A target mean nearest-neighbour distance for Cu3Pt (Cu3Au type) and the pressure that yields it

This search concerns Cu3Pt (Cu3Au type). We want its mean nearest-neighbour distance to come to 2.6257 Å, within 0.0010 Å, by choosing the pressure. Each setting is calculated with PBE in GPAW 26.7.0. Only a fixed set of settings is available. These are 0, 1.5, 3 and 4.5 GPa.

We begin with 4.5 GPa. This gives 2.6191 Å. Our value is too low. It is known that pressure usually brings the atoms closer together. This points to 3 GPa as the next setting. With 3 GPa, the value is 2.6263 Å. The result agrees with 2.6257 Å within the tolerance. The search ends after two runs.